Suppose we want the density of LaIr3 (R-3m) to be 15.955 g/cm³, within 0.007 g/cm³. At which strain along [1-100] under uniaxial stress does this happen? We find out through calculations with r2SCAN, run in VASP. Only 0, +1, +2 and +3 % are available as settings for the runs, and any answer must be chosen from among them.

We begin with a first run at +2 %, which gives 15.893 g/cm³. With a value that is too low, we can use what physics tells us to pick the next setting. In this case stretching a crystal usually lowers its density, which points toward 0 %, and that setting gives 15.974 g/cm³. One of the runs at 0 % and +2 % is above the target and the other below, so we choose +1 % in between. The result is 15.952 g/cm³. This is close enough to 15.955 g/cm³ to count as a match, so no further runs are needed. In total we made three runs.

All the runs from this walk-through are gathered in the next table, listed from first to last.

```
strain (%)  density (g/cm³)
2                    15.893
0                    15.974
1                    15.952
```